Question: which of 8 sheets that contain selenium has an electron affinity of 3.902 eV, within 0.070 eV? The electron affinity is calculated with HSEsol in VASP 6.6.1, one candidate at a time. The geometries come from a prior relaxation with PBE+D3(BJ). Earlier calculations give the band gap of each candidate:

| candidate | form | band gap (eV) |
|---|---|---|
| As2Se3 | 2 layers | 1.78 |
| SnSeS | 2 layers | 1.45 |
| ZrSe2 | 3 layers | 0.82 |
| HfSe2 | turned 180°, Se over a hollow | 1.16 |
| WMoSe4 | single layer | 2.07 |
| GeAsSe | single layer | 2.77 |
| GaSe | single layer | 2.88 |
| PtSe2 | turned 180°, Se over Se | 1.40 |

For sheets that contain selenium, a larger band gap has mostly gone with a smaller electron affinity in earlier results, and the choice follows this. For GeAsSe, the first candidate, the electron affinity is 3.533 eV. The value falls short of the target, so the choice moves to a smaller band gap. WMoSe4 (2.07 eV) gives 3.596 eV. To raise the result, the next crystal has a smaller band gap: As2Se3, 1.78 eV, giving 3.868 eV. This is the crystal sought, and the search stops here after three runs.